Films that contain oxygen: search by electron affinity

Which of 14 films that contain oxygen has an electron affinity of 2.6 eV, within 0.1 eV? We calculate the electron affinity one candidate at a time with PBEsol in VASP 6.6.1. Previous calculations supply the band gap for all candidates. We list them here.

```
candidate           crystal structure                     film  band gap (eV)
MgZnO2(010)                      C2/m                    6.0 Å           1.02
TaAlSeO3(001)                       –  10 Å, Se at the surface           1.17
V2CdO6(010)                      C2/m                    3.6 Å           2.50
WSiO4(110)                     I4_1md                    4.3 Å           0.63
LuOF(0001)                       R-3m                   18.6 Å           4.48
Mg2ZnCdO4(11-20)                 P3m1                    6.6 Å           1.76
TiO2(10-11)                    P3_221                    3.9 Å           2.67
Li2SiO3(110)                   Cmc2_1                   14.0 Å           4.39
CaFeSO(11-20)                  P6_3mc                    5.6 Å           0.18
MgO(10-10)                   wurtzite                    5.7 Å           2.96
MgVO3(110)                       Cmcm                    9.3 Å           0.45
HfO2(100)                    P4_2/nmc                   10.7 Å           3.75
Ca2Mg10Zn3O15(100)                  –  13 Å, Ca at the surface           0.58
CaLaAlO4(100)                    I4mm                    7.4 Å           3.16
```

Among films that contain oxygen, a larger band gap mostly goes with a smaller electron affinity, according to earlier results. This guides which candidate we try. The first candidate is TiO2(10-11), and its electron affinity comes out as 4.8 eV. Since the value is too high, we try LuOF(0001), which has a larger band gap (4.48 eV). It gives 2.0 eV. Fitting a straight line to the last two results gives about 4.09 eV for the band gap. The closest candidate left is Li2SiO3(110) (4.39 eV), which yields 1.5 eV. The result for Li2SiO3(110) runs against the rule of thumb, so other factors besides the band gap play a part. Since the value is too low, we try CaLaAlO4(100), which has a smaller band gap (3.16 eV). It gives 1.5 eV. This is too low, so we move to a crystal with a smaller band gap: MgO(10-10), with 2.96 eV. It gives 2.7 eV. This crystal meets the target of 2.6 eV, so the search ends after five runs.